The question was at which biaxial strain in the (0001) plane the mean nearest-neighbour distance of K2Zn2CO (P-6m2) would reach 2.422 Å, within 0.003 Å. Calculations with PBE in SIESTA were used to answer it. Only the settings -1, 0, +1 and +2 % were open to calculation.

Starting at 0 %, the calculation gave 2.413 Å. The value obtained so far was too low. Since stretching a crystal usually moves its atoms apart, the next run used +2 %, which gave 2.445 Å.

A linear estimate from the last two runs placed the target near +0.6 %. The run was made at the nearest available setting, +1 %, and gave 2.429 Å. Neither of the neighbouring settings 0 % and +1 % gave a result within the tolerance, although the target of 2.422 Å lay between them. Of the two, +1 % was closer, with 2.429 Å. By a straight line between the results, the target corresponded to about +0.6 %.